## Ga4Se3S (single layer): finding the right biaxial strain in its plane for a target electron affinity

We want the electron affinity of Ga4Se3S (single layer) at 3.739 eV, within 0.010 eV, and need the biaxial strain in its plane that gets us there. Method: PBEsol, program: GPAW. The available settings are limited to -1, -0.5, 0, +0.5 and +1 %, and the answer must be sought among these.

We started at 0 % and got 3.815 eV. That is too high, and one run doesn't show which way to go, so we tried -0.5 % next. It gives 3.743 eV. That matches 3.739 eV within the tolerance. Search finished.